### Tuning the volume per atom of NiCu2Sn (Amm2) by biaxial strain in the (001) plane

Find the biaxial strain in the (001) plane at which NiCu2Sn (Amm2) has a volume per atom of 13.75 Å³, within 0.01 Å³. The runs use SevenNet-0 in SevenNet. Only the settings -2, -1, 0, +1 and +2 % can be used for runs.

A first run at 0 % yields 13.81 Å³. The value is too high. We know that stretching a crystal usually gives it more volume, so -2 % is the setting to try, and it yields 13.71 Å³. Drawing a straight line through the last two points puts the target near -1.2 %. We run the nearest setting, -1 %, and get 13.75 Å³. This lies within the tolerance, so the search ends after three runs.